We want the biaxial strain in the (0001) plane that brings the density of states near the Fermi level of ReMoSeS3 (P3m1) to 0.40 states/eV per atom, allowing 0.02 states/eV per atom either way. Calculations with r2SCAN in VASP settle this. All calculations start from structures relaxed with PBE+D3(BJ). The settings we can compute are limited to -3, -1.5, 0, +1.5 and +3 %.

Our first run is at +1.5 % and gives 0.47 states/eV per atom. Too high so far. Since one run gives no direction, we add a run at −1.5 % and get 0.33 states/eV per atom. Following a straight line through the last two runs, the target falls at about 0.0 %. So the next run is at 0 %, the nearest available setting, giving 0.41 states/eV per atom. That is inside the tolerance for a target of 0.40 states/eV per atom, so we stop after three runs.